Target: a mean nearest-neighbour distance of 2.0762 Å within 0.0400 Å. Candidates: 10 crystals of space group P-3m1. Calculations: PBE, the unnamed code, one at a time. The table gives the known mean atomic mass of each candidate.

| candidate | mean atomic mass (u) |
|---|---|
| PtSn3Te8 | 131 |
| SrCd2As2 | 92 |
| Ba3CaNb2O9 | 52 |
| TiAu | 122 |
| MgCu2SiS4 | 38 |
| Zn4HgSnS6 | 64 |
| LaLuAl2O6 | 46 |
| Ge3TeS2 | 68 |
| Ti2NbO6 | 32 |
| Eu3Te2S | 124 |

Earlier results for crystals of space group P-3m1 show that those with a higher mean atomic mass mostly have a larger mean nearest-neighbour distance. This guides the choice among the candidates. First candidate: MgCu2SiS4, with a mean nearest-neighbour distance of 2.2088 Å. Too high, so a crystal with a lower mean atomic mass is next: Ti2NbO6, with mean atomic mass 32 u. It gives 2.0525 Å. This meets the target of 2.0762 Å, so the search ends with this crystal.